Which of the crystals of space group C2 that contain sulfur has the wanted effective electron mass

The aim is an effective electron mass of 0.10 mₑ, within 0.02 mₑ, among 11 crystals of space group C2 that contain sulfur. Each candidate gets its own r2SCAN calculation in the unnamed plane-wave code. From earlier runs, the minimum direct gap of each candidate is as follows.

<table>
<tr><th>candidate</th><th>minimum direct gap (eV)</th></tr>
<tr><td>Mg6TeS5</td><td>3.205</td></tr>
<tr><td>In2Au2SeS3</td><td>1.816</td></tr>
<tr><td>NaCuH2S2</td><td>2.853</td></tr>
<tr><td>Ga2Cu2Te3S</td><td>0.770</td></tr>
<tr><td>Li2Al2SeS3</td><td>3.842</td></tr>
<tr><td>Si4Se7S</td><td>2.951</td></tr>
<tr><td>GaPSe2S2</td><td>2.350</td></tr>
<tr><td>ZnAg2SiSe2S2</td><td>1.379</td></tr>
<tr><td>ZnCu2SiSe2S2</td><td>1.238</td></tr>
<tr><td>ZnAu2SiSe2S2</td><td>1.219</td></tr>
<tr><td>In2Ag2SeS3</td><td>0.723</td></tr>
</table>

For crystals of space group C2 that contain sulfur, past results show a larger minimum direct gap usually together with a larger effective electron mass. Candidates are picked accordingly.

1. For In2Au2SeS3, the first candidate, the calculated effective electron mass is 0.51 mₑ.
2. The result lies above the target, so the search moves to a smaller minimum direct gap. In2Ag2SeS3, at 0.723 eV, gives 0.11 mₑ.

That matches the target within tolerance, and the search ends with this crystal.